# Finding the thickness of a film with (010) faces at which MoP2 (Cmc2_1) reaches a given density of states near the Fermi level

Using PBEsol in VASP, we search for the thickness of a film with (010) faces at which the density of states near the Fermi level of MoP2 (Cmc2_1) lies within 0.008 states/eV per atom of 0.244 states/eV per atom. We are restricted to the settings 5.6, 11.1, 16.7 and 22.3 Å, and no other runs can be performed.

Starting at 22.3 Å, we find 0.217 states/eV per atom.

With the first setting taken from one end of the range, the value it gives is too low, and so the search can only continue in one direction. Moving on to 16.7 Å, we obtain 0.240 states/eV per atom.

The result is within the tolerance of the target, so we stop here, having made two runs.